We search 14 crystals of space group F-43m for a band gap of 0.92 eV, within 0.20 eV. Each candidate is calculated in turn with HSE06 in VASP. The geometries come from an earlier relaxation with r2SCAN.

The known mean atomic mass of the candidates is as follows.

| candidate | mean atomic mass (u) |
|---|---|
| In2AsP | 83.88 |
| KLaHfTiO6 | 50.04 |
| LiLaHfTiO6 | 46.82 |
| BaCaZrTiO6 | 41.25 |
| V4GaTe8 | 99.56 |
| TiAlCoRu | 58.71 |
| NaLaHfTiO6 | 48.43 |
| LaTiAlPbO6 | 51.70 |
| AlMo4S8 | 51.33 |
| Mg2SeS | 39.91 |
| CsRbAgSbCl6 | 66.07 |
| Mg4SiSnO8 | 26.57 |
| KBaZrNbO6 | 45.66 |
| KBaTiNbO6 | 41.32 |

The choice follows a trend seen in earlier results for crystals of space group F-43m. Those with a higher mean atomic mass mostly have a smaller band gap. For Mg2SeS, the first candidate, the band gap is 3.83 eV. This is too high. So a crystal with a higher mean atomic mass is next: CsRbAgSbCl6, with a mean atomic mass of 66.07 u. It gives 2.17 eV. By a straight line through the last two results, the target needs a mean atomic mass of about 85.77 u. We pick In2AsP, whose mean atomic mass of 83.88 u is closest. It gives 0.85 eV. This is the crystal that was sought.